Crystals of space group R-3: search for a set band gap

The target was a band gap of 5.232 eV, within 0.200 eV, among 9 crystals of space group R-3. Each candidate was calculated separately with SCAN in VASP 6.6.1. The crystal structures had been relaxed beforehand with PBEsol.

The candidates and their known values of mean atomic mass were as follows.

```
candidate  mean atomic mass (u)
ScAlO3                     24.0
YScO3                      36.4
AlInS3                     47.6
LiMnCl3                    33.6
NaMnCl3                    36.9
ZrMnO3                     38.8
AlInSe3                    75.7
CdGeO3                     46.6
AlInTe3                   104.9
```

Among crystals of space group R-3, a higher mean atomic mass had mostly gone with a smaller band gap in earlier results, and the candidates were chosen accordingly.

The search started with AlInSe3, for which the result was 0.674 eV. The value lay below the target. ScAlO3, with a lower mean atomic mass of 24.0 u, was calculated next and gave 5.121 eV. With this result, the crystal that had been sought was found after two runs.